This section follows a search for the biaxial strain in the (010) plane at which the density of TiO2 (Pnma) equals 2.58 g/cm³ within 0.01 g/cm³, using PBEsol in VASP 6.6.1. The calculations can only be run at the following settings: 0, +1.5, +3 and +4.5 %.

At 0 %, the starting point, the result is 2.67 g/cm³. As stretching a crystal usually lowers its density, and the present value is too high, the search moves towards +1.5 %. With this setting we obtain 2.62 g/cm³. The linear estimate from the last two runs is about +2.7 %. The nearest available setting is +3 %, and there the value is 2.58 g/cm³. Since this lies within the tolerance, no further runs are needed. In total the search took three runs.

All of the runs discussed so far are collected in the following table in the order they were carried out.

<table>
<tr><th>strain (%)</th><th>density (g/cm³)</th></tr>
<tr><td>0</td><td>2.67</td></tr>
<tr><td>1.5</td><td>2.62</td></tr>
<tr><td>3</td><td>2.58</td></tr>
</table>